Calculations with MACE-MPA-0 in MACE 0.3.16 were made to find at which pressure the mean nearest-neighbour distance of LaTe (rock salt) would come to 3.17 Å, with a tolerance of 0.01 Å. Only the settings 0, 1.5, 3 and 4.5 GPa were open to calculation.

Starting at 3 GPa, the calculation gave 3.19 Å. The current result was too high. As pressure usually brings the atoms closer together, the setting was moved to 4.5 GPa, where the value came out at 3.17 Å. This lay within the tolerance of the target, and the search ended there after two runs.